### Searching arsenic-doped crystals that contain sulfur for a target substitution energy

This page follows a search among 11 arsenic-doped crystals that contain sulfur for a substitution energy of 4.231 eV, within 0.100 eV. Each candidate gets its own r2SCAN+rVV10 calculation in the unnamed plane-wave code. We start from the change in volume per atom of each candidate, which earlier calculations provide. These values appear in the table below.

```
candidate	crystal structure	defect	change in volume (%)
Ga2TeS2	I4_1md	As-doped, cell of 30 atoms	-0.739
Cu2ZnSnS4	I-4	As-doped, cell of 32 atoms	2.488
Ag2HgGeTe3S	Cm	As-doped, cell of 32 atoms	0.590
ZnCd3SeS3	Pmm2	As-doped, cell of 32 atoms	0.683
ZnGa2S4	P-42m	As-doped, cell of 28 atoms	1.429
Pt2Sn3S10	C2/m	As-doped, cell of 45 atoms	-0.642
ZnS	P6_3mc	As-doped, cell of 32 atoms	2.010
WMoS4	P-6m2	As-doped, cell of 24 atoms	-0.186
Mg3Pb4Se4S3	R3m	As-doped, cell of 42 atoms	-0.394
Mo2Te3S	P3m1	As-doped, cell of 24 atoms	-1.542
SnS2	CdI2 type	As-doped, cell of 27 atoms	-1.257
```

Earlier results for arsenic-doped crystals that contain sulfur suggest a rule of thumb. If the change in volume per atom is larger, the substitution energy is mostly higher as well, and this steers the search.

1. Our first calculation, for As-doped Pt2Sn3S10, yields 2.246 eV.
2. Too low, so we pick As-doped ZnS, with a larger change in volume per atom of 2.010 %, and get 4.285 eV.

This crystal meets the target of 4.231 eV, so the search ends after two runs.